We are given 11 films with (101) faces and wish to find one whose maximum atomic spin moment lies within 0.1 μB of 2.5 μB. The maximum atomic spin moment is computed for a single candidate at a time, with PBEsol in SIESTA.

The following table lists the density of states near the Fermi level of the candidates, as found in earlier calculations.

| candidate | crystal structure | film | DOS within 0.2 eV of the Fermi level (states/eV per atom) |
|---|---|---|---|
| BaMn2AsP(101) | – | 7 Å, As at the surface | 0.767 |
| FeNi(101) | P4/mmm | 12.1 Å | 0.784 |
| BaCr2As2(101) | I4/mmm | 11.4 Å | 0.715 |
| BaMn2SbP(101) | – | 7 Å, Sb at the surface | 0.773 |
| KFe2As2(101) | I4/mmm | 3.6 Å | 0.618 |
| Fe2B(101) | I4/mcm | 4.8 Å | 0.821 |
| CaCo2As2(101) | – | 7 Å, As at the surface | 0.673 |
| BaMn2P2(101) | – | 7 Å, P at the surface | 0.789 |
| SrCo2P2(101) | I4/mmm | 10.6 Å | 0.632 |
| LaFe2BiP(101) | – | 7 Å, Bi at the surface | 0.632 |
| RbFe2As2(101) | I4/mmm | 3.6 Å | 0.631 |

Among films with (101) faces, a higher density of states near the Fermi level has mostly gone with a larger maximum atomic spin moment in earlier results, and this guides which candidate to try.

The first candidate is LaFe2BiP(101), whose maximum atomic spin moment comes out at 2.0 μB.

The target has not been reached, and so the next choice is CaCo2As2(101), with a higher density of states near the Fermi level (0.673 states/eV per atom). This gives 0.0 μB.

The result for CaCo2As2(101) moved away from the target, against the rule of thumb, so the density of states near the Fermi level is not all that counts. The search goes on. Since the value is too low, we choose Fe2B(101), with a higher density of states near the Fermi level of 0.821 states/eV per atom, and obtain 2.5 μB.

With this result we have found the crystal sought, and the search ends.